Which of the crystals that contain arsenic has the wanted bulk modulus

We seek, among 13 crystals that contain arsenic, a crystal with a bulk modulus of 96.96 GPa. A deviation of 4.00 GPa is accepted. Each candidate is calculated separately with PET-OMAD-S, using UPET 0.3.1. For each candidate, the volume per atom has already been calculated. We collect these values here.

```
candidate       structure  volume per atom (Å³)
Y3Sc2InAs6           P3m1                22.282
In3Sb2As             P3m1                32.439
AlIn4BAs6            P3m1                24.912
CsSc2AsC             P4mm                28.396
Al5GaIn6As2P10         P1                23.142
Al3Ga3Sb5As          P3m1                27.864
Al4As3P                Cc                22.244
Al2InAsP2            P3m1                22.793
NiAs            NiAs type                13.972
Ta4Nb2AsPC4            Cm                13.962
In4SbAsP2           P-42m                28.244
In6AsP5                Pm                25.860
Ga3InSbAs2P            Pm                24.750
```

For crystals that contain arsenic, earlier results indicate that the volume per atom and the bulk modulus tend to move in opposite directions. This informs which candidate to try.

The first candidate is In3Sb2As. Its bulk modulus comes out as 44.64 GPa. This is too low. The next candidate should have a smaller volume per atom. We take In6AsP5, with a volume per atom of 25.860 Å³. It gives 62.95 GPa. The value is too low. A smaller volume per atom is called for, so Al4As3P comes next (22.244 Å³). The result is 70.91 GPa. The result lies below the target. We therefore turn to a crystal with a smaller volume per atom: NiAs, at 13.972 Å³. Its value is 143.01 GPa. The search ends here without a match. The results so far, together with the rule that guided the search, place the wanted crystal at a volume per atom between 13.972 Å³ and 22.244 Å³. None of the untried candidates lies in that range. The closest result was that of Al4As3P, at 70.91 GPa.